For HfTiNb2O8 (Pm), the transverse strain should be 0.709 %, within 0.090 %. Which strain along [100] under uniaxial stress gives this? PBEsol calculations in VASP are used to find out. The choice of setting is limited to -2.4, -1.2, +1.2 and +2.4 %.

At +1.2 %, the first run gives -0.492 %. At this point the value is too low. The next setting follows from a known fact: a crystal that is stretched in one direction usually shrinks across it. So we take -1.2 %. This gives 0.486 %. The direction was right, but the step was too short. So we go on to -2.4 %. The result is 0.946 %. The results for -2.4 % and -1.2 % bracket 0.709 %. Both miss the tolerance. We report -1.2 % as the closest, with 0.486 %. A straight line through the two results gives about -1.8 % for the target.